At which pressure does the minimum direct gap of RbI (rock salt) reach 7.550 eV, within 0.010 eV? This is determined by calculations with GLLB-SC in GPAW 26.7.0. The crystal structures had been relaxed beforehand with PBEsol. Calculations can be carried out at 0, 1, 2 and 4 GPa and at no other settings.

At 0 GPa, 7.345 eV is obtained. The first run was made at an end of the available range and gave a value that was too low, so only settings on one side remain. 1 GPa was run next and gave 7.410 eV. The last two runs, joined by a straight line, put the target near 3.2 GPa. At 4 GPa, the nearest available setting, 7.554 eV is obtained. This meets the target: 4 GPa, with 7.554 eV, after three runs.